For WSnO5 (Pm), we search for the biaxial strain in the (001) plane at which the strain normal to the plane equals 0.287 % within 0.020 %. All runs use PET-OMat-S in UPET. Only -1, -0.5, +0.5 and +1 % are available as settings for the runs.

At -0.5 %, the first calculation yields 0.184 %.

The current result is too low. We use the fact that a crystal that is stretched in a plane usually gets thinner across it and choose -1 % as the next setting. This run gives 0.274 %. That is close enough to the target 0.287 %, and the search ends. It takes two runs in total.